Take 11 crystals of space group P3m1. We're looking for an effective electron mass of 0.216 mₑ, to within 0.010 mₑ. We compute one candidate at a time, with LDA in Quantum ESPRESSO.

Earlier calculations gave the minimum direct gap for every candidate. The table lists them.

```
candidate   minimum direct gap (eV)
AlInAsP                        0.80
InB2N3                         0.55
InB2PN2                        0.49
YGaBiN3                        0.50
CaZnHgTe3                      0.39
Zn2CdS3                        1.37
ScAl2GaN4                      2.93
Al4AsP3                        1.93
Mg6Te2SeS3                     1.32
MgZn2O3                        1.31
AlGaIn6N8                      0.41
```

Earlier results on crystals of space group P3m1 tell us something. Minimum direct gaps and effective electron masses mostly rise together there. A larger minimum direct gap points to a larger effective electron mass. That guides the search.

We start with AlInAsP. Its effective electron mass comes out at 0.090 mₑ. Below target. Next is MgZn2O3, whose minimum direct gap is larger, at 1.31 eV. We get 0.221 mₑ. That matches 0.216 mₑ. This is the one. It took two runs.